Calculations with PW91 in GPAW are used to find the biaxial strain in its plane at which the mean nearest-neighbour distance of HfTe2 (single layer) equals 2.9108 Å to within 0.0010 Å. The available settings are limited to 0, +1, +2 and +3 %, and no runs are possible in between.

At 0 %, the first calculation yields 2.8956 Å.

The result so far is too low, and stretching a crystal usually moves its atoms apart. On that basis the search continues with +1 %, which returns 2.9032 Å.

A straight line through the two latest points meets the target near +2.0 %, so +2 % is chosen. Result: 2.9110 Å.

This is within tolerance of the target, and the search ends.

Below is the complete list of runs, in the order in which they were performed.

| strain (%) | mean nearest-neighbour distance (Å) |
|---|---|
| 0 | 2.8956 |
| 1 | 2.9032 |
| 2 | 2.9110 |